## Searching crystals of space group P-3m1 for a target shear modulus

Using the unnamed code with PBE+D3(BJ), we calculate the shear modulus of 11 crystals of space group P-3m1 one at a time, until one reaches 25 GPa within 1 GPa. The table below lists the volume per atom for each candidate, as known from earlier calculations.

| candidate | volume per atom (Å³) |
|---|---|
| PtPbS4 | 20.15 |
| Hf3SnSe8 | 24.84 |
| W2Te3Se | 23.11 |
| HfSn3Se8 | 25.40 |
| Hf2SnSe6 | 24.82 |
| Ge3Se2S4 | 20.32 |
| Hf2Se3S | 23.71 |
| V2Se3S | 18.54 |
| ZrWS4 | 19.38 |
| Zr2Hf3Se10 | 24.33 |
| HfTiS4 | 19.98 |

The choice is guided by earlier results for crystals of space group P-3m1: where the volume per atom is larger, the shear modulus is mostly lower.

A first run on PtPbS4 yields 21 GPa. Below target, so we choose a smaller volume per atom. V2Se3S (18.54 Å³) gives 28 GPa. A straight line through the last two results puts the target at a volume per atom of about 19.23 Å³. Of the candidates left, ZrWS4 comes nearest with 19.38 Å³, and it gives 25 GPa. With this result, the crystal that was looked for is found after three runs.